For Zn3TeS2 (P3m1), the question is which biaxial strain in the (0001) plane yields a mean nearest-neighbour distance of 2.374 Å, within 0.001 Å. The answer is sought through PET-OMAD-S calculations performed with UPET 0.3.1. The admissible settings are limited to -2, -1, 0, +1 and +2 %.

At 0 %, the initial calculation yields 2.364 Å. At this stage the result is too low. It is known that stretching a crystal usually moves its atoms apart. The search therefore moves to +1 %, where the value is 2.369 Å.

A linear estimate from the last two results places the target near +2.0 %. At +2 %, the closest setting available, the value is 2.374 Å. With this result inside the tolerance, the search stops.